### Finding the pressure at which AlGa2AsP2 (P3m1) reaches a chosen density

In this exercise we ask at which pressure the density of AlGa2AsP2 (P3m1) reaches 3.97 g/cm³, within 0.01 g/cm³. We answer the question with GFN1-xTB calculations in tblite 0.8.0. You are limited to the settings 0, 2, 4 and 6 GPa, and no runs can be made at values in between.

The first calculation, at 6 GPa, yields 4.05 g/cm³. Since the value is too high and pressure raises the density, there is no need to test settings on the other side. The next run, at 4 GPa, produces 3.97 g/cm³. Since the value now falls within the tolerance, no further runs are needed, and the search finishes after two runs.